Finding the share of Si replaced by Ge that gives TiTaSi4 (Amm2) a desired lattice parameter a

Calculations with PBEsol in the unnamed plane-wave code are used to determine the share of Si replaced by Ge at which TiTaSi4 (Amm2) reaches a lattice parameter a of 3.571 Å, allowing a deviation of 0.001 Å. Calculations are available only at 0, 5, 12.5 and 25 %, so the answer can be given only in terms of these settings.

At 5 %, the initial run produces 3.575 Å. This is too high, and a single run does not show in which direction the setting should move, so a second run is made at 12.5 %, giving 3.584 Å.

From a straight line through the last two results, the target should be reached at about 1.7 %, and the run at the nearest available setting, 0 %, yields 3.572 Å. With this value inside the tolerance, the search is complete, having taken three runs in total.